## What strain along [001] under uniaxial stress gives AlCoNiPt (Pmmm) the Fermi velocity we want?

The aim is to find the strain along [001] under uniaxial stress that gives AlCoNiPt (Pmmm) a Fermi velocity of 2.378 ×10⁵ m/s, within 0.009 ×10⁵ m/s. This is worked out with a series of calculations using PBEsol in VASP. Only -2, -1, 0, +1 and +2 % are available as settings for the runs.

The first run, at −2 %, gives 2.475 ×10⁵ m/s.

The opening run sat at one end of the range of settings, and its value was too high. With only one direction left to explore, we move to 0 %, which produces 2.382 ×10⁵ m/s.

This is close enough to the target of 2.378 ×10⁵ m/s, and the search stops.